We want the pressure at which La2ScAlO6 (P4/mmm) has a lattice parameter c of 7.6418 Å, within 0.0100 Å. The calculations for this are done with PET-OMAD-S in UPET. The available settings are 0, 5, 10 and 20 GPa, and runs can only be done at these values.

We start at 5 GPa and get 7.6991 Å. The current result is too high. We can use what we know, namely that pressure usually shortens the lattice parameters, to pick 10 GPa as the next setting. It gives 7.6368 Å. This result is within the tolerance, and we are done after two runs.